Pressure as a control parameter for the minimum direct gap of AlBN2 (P-62m)

The aim here is to find the pressure at which the minimum direct gap of AlBN2 (P-62m) equals 2.19 eV to within 0.02 eV. The calculations use LDA as implemented in CP2K 2026.2. Calculations are available only at 0, 1, 2 and 4 GPa.

A first calculation at 2 GPa yields 2.32 eV. Since the result is too high and its dependence on the setting is not yet known, a second run follows at 0 GPa. It yields 2.52 eV. A linear estimate from the last two runs places the target near 3.3 GPa. The closest setting that can be used is 4 GPa, and it yields 2.18 eV. The result is close enough to 2.19 eV to lie within the tolerance, so the search stops here.